The runs below search 11 crystals that contain gallium for one whose minimum direct gap is 1.56 eV, allowing 0.09 eV either way. Each run covers one candidate and uses MS2 in GPAW. The crystal structures had been relaxed with PBE before these calculations were made.

The following table shows the mean atomic mass of all candidates, known in advance.

| candidate | structure | mean atomic mass (u) |
|---|---|---|
| AlGa2N3 | R3 | 35 |
| ZnGa2O4 | spinel | 38 |
| AlGaIn2O6 | P-6m2 | 42 |
| GaCuAsCl | I2_12_12_1 | 61 |
| GaCuTe2 | I-42d | 97 |
| GaP | zinc blende | 50 |
| GaCuSeS | Pmm2 | 61 |
| AlGa2P3 | Imm2 | 43 |
| Ga4AsP3 | Amm2 | 56 |
| Ga4In4As3P5 | Cm | 70 |
| LiGaO2 | Pna2_1 | 27 |

Among crystals that contain gallium, earlier results suggest that the minimum direct gap mostly falls as the mean atomic mass rises. The search uses this to choose the next candidate.

1. First, ZnGa2O4 is calculated. Its minimum direct gap is 2.48 eV.
2. That is above the target. The next candidate therefore has a higher mean atomic mass: Ga4AsP3, at 56 u, which gives 1.62 eV.

This crystal meets the target of 1.56 eV, which ends the search.